The task is to pick out, from 11 crystals that contain scandium, one with an effective electron mass of 0.401 mₑ within 0.070 mₑ. The candidates are calculated singly with LDA in VASP.

The table below collects the band gap of each candidate, taken from earlier calculations.

| candidate | band gap (eV) |
|---|---|
| La3ScO6 (Cm) | 3.5 |
| Sc2GaInO6 (P-3m1) | 2.3 |
| ScIn5N6 (P31m) | 0.8 |
| YScN2 (P3m1) | 1.1 |
| Sc2InN3 (C2/m) | 0.7 |
| Sc2CdS4 (I-4) | 2.2 |
| Sc3InO6 (Cm) | 3.6 |
| ScInN2 (Pmmn) | 1.7 |
| Sc2Al3GaN6 (P3m1) | 0.9 |
| Sc2SiGeO7 (Cm) | 4.5 |
| ScAlO3 (R32) | 4.3 |

In earlier results for crystals that contain scandium, those with a larger band gap have tended to show a larger effective electron mass, and we use that to choose the next candidate. We began with YScN2, whose effective electron mass comes out at 0.681 mₑ. The result is above the target, so the next pick has a smaller band gap. That is Sc2InN3, with 0.7 eV, and it gives 0.415 mₑ. That matches the target of 0.401 mₑ, so this crystal is our answer and the search is done.